### Finding a wanted density among crystals of two elements

Among 13 crystals of two elements, we look for a density of 14.604 g/cm³, with a tolerance of 0.500 g/cm³. The density is calculated with r2SCAN in VASP 6.6.1, one crystal after another. Below, each candidate is shown with its mean atomic mass, which is known beforehand.

| candidate | structure | mean atomic mass (u) |
|---|---|---|
| Mg2Ni | P6_222 | 36 |
| Mo2Si | P-31m | 73 |
| MgTe2 | R-3m | 93 |
| GaP | rock salt | 50 |
| ZrBe5 | R32 | 23 |
| NbP | I4_1md | 62 |
| SiPb2 | Imm2 | 147 |
| AlN | P4_2/mnm | 20 |
| Be2Ge | antifluorite | 30 |
| CuAu | CsCl type | 130 |
| Ge3Pb | P-4m2 | 106 |
| MgAu3 | P6_3/mmc | 154 |
| SiSn7 | Cm | 107 |

The choice is guided by a trend seen in earlier results for crystals of two elements: a higher mean atomic mass mostly means a higher density.

The search begins with ZrBe5. Its calculated density is 3.221 g/cm³. We need a higher value, so we choose MgAu3 with its higher mean atomic mass of 154 u. It gives 14.763 g/cm³. This crystal meets the target of 14.604 g/cm³, so the search stops after two runs.